# Tuning the lattice parameter a of NbWMoSi6 (Imm2) through the pressure

The question was at which pressure the lattice parameter a of NbWMoSi6 (Imm2) reached 3.238 Å, within 0.002 Å. We answered it with PBE calculations in Quantum ESPRESSO. The available settings were 0, 2, 4 and 8 GPa. No others could be used.

At 8 GPa, the first run gave 3.193 Å. The current value was too low. The next step followed from the fact that pressure usually shortens the lattice parameters. We chose 2 GPa. It gave 3.225 Å. A straight line through the last two runs reached the target at about -0.4 GPa. The nearest available setting was 0 GPa. It gave 3.237 Å. That fell within the tolerance. No further run was needed.